LiAlO2 (R-3m), density. Want 3.39 g/cm³, within 0.01 g/cm³. Will scan biaxial strain in the (11-20) plane. PET-MAD-S 1.6 calculations in UPET 0.3.1. The available settings are -0.5, 0, +0.5 and +1 %. Nothing in between can be run.

Run 1, at 0 %, gives 3.44 g/cm³.

The result is too high. From physics, stretching a crystal usually lowers its density. So the search goes to +0.5 %. It gives 3.41 g/cm³.

From a straight line through the last two results: about +0.83 %. Nearest setting, +1 %, gives 3.38 g/cm³.

This meets the target of 3.39 g/cm³. Done after three runs.